### Identifying a crystal among crystals of space group P4/mmm with a required band gap

This brief records a search among 13 crystals of space group P4/mmm for a band gap of 1.78 eV (tolerance 0.09 eV). Each candidate is calculated in turn with VASP at the TPSS level. The crystal structures had been relaxed beforehand with r2SCAN.

The mean atomic mass of each candidate is already known and is listed below.

| candidate | mean atomic mass (u) |
|---|---|
| Ca2SnPbO6 | 50.2 |
| La2HfPbO6 | 76.0 |
| BaTiSO2 | 49.9 |
| Zr2TiIn | 86.3 |
| ZnCd3Pb2Se6 | 107.6 |
| TaRh6W | 122.8 |
| ScPb2PO6 | 58.6 |
| ZrHfO4 | 55.6 |
| TiTaRu2 | 107.7 |
| HfAl2PbO6 | 53.6 |
| SrCaSn2O6 | 46.1 |
| KYSn2O6 | 46.1 |
| Zr2TiZn | 73.9 |

Previous calculations on crystals of space group P4/mmm show that a smaller band gap is mostly found together with a higher mean atomic mass. The next candidate is chosen with this in mind.

The first candidate is Zr2TiZn, with a band gap of 0.00 eV. Since the value falls short of the target, the next candidate has a lower mean atomic mass. This is SrCaSn2O6 (46.1 u), which yields 1.79 eV. This candidate satisfies the target within the tolerance, which completes the search after two runs.